Search among crystals that contain cerium for a crystal with a prescribed volume per atom

The search concerned 12 crystals that contain cerium. A volume per atom of 21.7 Å³, with a tolerance of 0.5 Å³, was to be found, and the candidates were calculated one at a time at the PBEsol level with the unnamed plane-wave code.

For all candidates, the mean atomic mass was known beforehand. The values are given below.

| candidate | mean atomic mass (u) |
|---|---|
| CeMgPd (P-62m) | 90.3 |
| CeSO (half-Heusler) | 62.7 |
| CeNiAs (P6_3/mmc) | 91.2 |
| Ce3ZrO8 (C2/c) | 53.3 |
| Ce2YO3 (P-3m1) | 69.5 |
| Ce2BeAs2Te (P-6m2) | 94.4 |
| CeAl3 (Cu3Au type) | 55.3 |
| CeB6 (Pm-3m) | 29.3 |
| CeYNi6B4 (P6/mmm) | 52.0 |
| Ce3HfO8 (C2/m) | 60.6 |
| CeYCo6B4 (P6/mmm) | 52.2 |
| CeYCu2Se4 (C2/m) | 84.0 |

The selection is guided by earlier results for crystals that contain cerium, in which a higher mean atomic mass mostly went with a larger volume per atom.

The calculations began with CeAl3, whose volume per atom came out as 19.8 Å³.

A result below the target was obtained, so Ce3HfO8 was selected, having a higher mean atomic mass of 60.6 u. The calculation gave 12.5 Å³.

For Ce3HfO8, the deviation from the target increased, in contradiction to the rule of thumb. Factors other than the mean atomic mass must contribute, and further candidates were considered. Since the last result was too low, a candidate with a higher mean atomic mass was taken. For CeMgPd (90.3 u), 21.8 Å³ was obtained.

The target of 21.7 Å³ is thus met within the tolerance, and the search is concluded after three runs.